At which biaxial strain in the (010) plane the volume per atom of Zn4Cd2SnPbTe8 (Pm) comes to 34.443 Å³, within 0.100 Å³, is settled here by calculations with PBE in VASP 6.6.1. Only the settings -2.4, -1.2, 0, +1.2 and +2.4 % were available for the runs.

With 0 % as the first setting, the result is 33.856 Å³.

It is known that stretching a crystal usually gives it more volume. With the present value too low, the next run therefore uses +2.4 %, which yields 34.917 Å³.

A straight line through the last two runs reaches the target at about +1.3 %. The nearest available setting is +1.2 %, and it gives 34.377 Å³.

Here the tolerance is met, and the search stops after three runs in total.

The complete set of runs, arranged in the order in which they were made, is given in the table that follows.

```
strain (%),volume per atom (Å³)
0,33.856
2.4,34.917
1.2,34.377
```